This entry searches for the thickness of a film with (110) faces at which the band gap of AgGaS2 (I-42d) is 2.068 eV, allowing 0.020 eV. r2SCAN+D4 calculations in the unnamed code supply the values. Runs are possible only at the following settings: 6, 10, 14 and 18 Å.

At 18 Å the result is 1.941 eV. The starting point was the extreme setting, and the value it produced was too low. Because no setting lies further out, the remaining candidates are all on one side. Running 10 Å gives 2.149 eV. The results at 10 Å and 18 Å bracket the target. A run at 14 Å, between the two, gives 2.056 eV. That is close enough to the target of 2.068 eV, and the search stops after three runs.